## Searching crystals that contain manganese for a chosen longitudinal speed of sound

We search 8 crystals that contain manganese for a longitudinal speed of sound of 4.9 km/s, within 0.1 km/s, calculating one candidate at a time with PBE in the unnamed code.

The table lists the volume per atom of every candidate, taken from earlier calculations.

| candidate | structure | volume per atom (Å³) |
|---|---|---|
| MnCdTe2 | I-42d | 33.940 |
| TiMnCo2 | Heusler | 12.461 |
| K2MgMnF6 | C2/m | 14.436 |
| V2Mn2O7 | C2/m | 12.614 |
| MnHgO3 | cubic perovskite | 10.992 |
| V2MnCdO7 | C2 | 13.623 |
| Li6MnCl8 | Fm-3m | 18.602 |
| Li2MnF6 | P4_2/mnm | 10.755 |

Earlier results for crystals that contain manganese show that those with a larger volume per atom mostly have a lower longitudinal speed of sound. We use this to guide the choice.

We begin the search with TiMnCo2 and obtain 6.2 km/s.

The value is too high. Next comes Li6MnCl8, whose volume per atom of 18.602 Å³ is larger, and it gives 4.6 km/s.

Since the value lies below the target, we move to a smaller volume per atom and take K2MgMnF6, at 14.436 Å³. It yields 5.3 km/s.

The three runs do not produce a match. We expect the wanted crystal to have a volume per atom between 14.436 Å³ and 18.602 Å³, based on the results so far and the guiding rule, yet no untried candidate falls between these values. The closest result remains 4.6 km/s, for Li6MnCl8.